## Setting the density of SiGe6Sn5 (P3m1) by biaxial strain in the (11-20) plane

The goal is the biaxial strain in the (11-20) plane at which SiGe6Sn5 (P3m1) has a density of 5.427 g/cm³, to within 0.010 g/cm³. Each run uses PBEsol in GPAW 26.7.0. Runs are possible only at -3, -2, -1 and 0 %.

A first calculation at 0 % gives 5.355 g/cm³. So far the result is too low. We know that stretching a crystal usually lowers its density. That points to -2 %, which gives 5.498 g/cm³.

Assuming a straight line through the last two runs, the target falls at about -1.0 %. The nearest setting, -1 %, gives 5.423 g/cm³. This meets the target, 5.427 g/cm³, within the tolerance. The search took three runs.